One of 9 crystals of space group I4/mmm is wanted with a density of 2.05 g/cm³, within 0.30 g/cm³. Candidates are calculated one at a time with BLYP, using VASP. The mean atomic mass of all candidates is already available and is shown below.

```json
[
  {"candidate": "Rb3Ba", "mean atomic mass (u)": 98.4},
  {"candidate": "BaO2", "mean atomic mass (u)": 56.4},
  {"candidate": "H", "mean atomic mass (u)": 1.0},
  {"candidate": "SiO2", "mean atomic mass (u)": 20.0},
  {"candidate": "I", "mean atomic mass (u)": 126.9},
  {"candidate": "Ta3Cu", "mean atomic mass (u)": 151.6},
  {"candidate": "Cu3O2", "mean atomic mass (u)": 44.5},
  {"candidate": "TlF", "mean atomic mass (u)": 111.7},
  {"candidate": "WSi2", "mean atomic mass (u)": 80.0}
]
```

For crystals of space group I4/mmm, previous calculations show that those with a higher mean atomic mass usually also have a higher density, and the search makes use of this trend. First in line is Cu3O2, with a calculated density of 5.71 g/cm³. That is too high, so the next candidate should have a lower mean atomic mass: H, with 1.0 u. It gives 0.11 g/cm³. Following a straight line through the last two points leads to a mean atomic mass of about 16.1 u. The best match left is SiO2, with 20.0 u, and the calculation returns 1.84 g/cm³. That is within the tolerance, so this crystal is the one the search was looking for, found after three runs.